MgZn2Ag (Heusler) and pressure: a step-by-step search for a wanted lattice parameter a

This search asks which pressure gives MgZn2Ag (Heusler) a lattice parameter a of 6.26 Å, with a tolerance of 0.01 Å. The answer comes from a series of calculations with PBE+D3(BJ) in CP2K. Only 0, 4, 8 and 12 GPa are available as settings for the runs, and any answer must be chosen from among them.

To get started, we calculate at 0 GPa and obtain 6.36 Å. Since the result so far is too high and since pressure usually shortens the lattice parameters, the sensible next step is 8 GPa. Running it gives 6.19 Å.

A linear estimate from the last two runs points to roughly 4.7 GPa. The nearest setting we can use is 4 GPa, which gives 6.26 Å. This is close enough to 6.26 Å to count as a match, so no further runs are needed. In total we made three runs.